Screening crystals that contain tungsten for a target density

Aim: among 10 crystals that contain tungsten, find one with a density of 6.591 g/cm³, within 0.400 g/cm³. Candidates are calculated one by one with r2SCAN in VASP.

Known in advance for all candidates: the mean atomic mass.

| candidate | mean atomic mass (u) |
|---|---|
| PtIrWMo (Pmm2) | 166.8 |
| Ta3WC2 (P3m1) | 125.1 |
| TiWO5 (C2) | 44.5 |
| Ti2WSi3Ge3 (C2) | 64.6 |
| AlCuW (Imma) | 91.5 |
| WMo3 (Fm-3m) | 117.9 |
| Cs2WBr6 (Fm-3m) | 103.2 |
| Zr2WMo3N6 (Cm) | 61.5 |
| TiWN2 (P-6) | 64.9 |
| W3SnC (Pm-3m) | 136.4 |

Guide for the search: in crystals that contain tungsten, earlier results pair a higher mean atomic mass mostly with a higher density.

Run 1: WMo3. Result 12.417 g/cm³. Since the value is above the target, TiWN2 follows, with its lower mean atomic mass of 64.9 u. It gives 10.231 g/cm³. The result is too high. The next candidate is TiWO5, with a lower mean atomic mass of 44.5 u. It gives 6.582 g/cm³. This crystal meets the target within tolerance, found after three runs. End of search.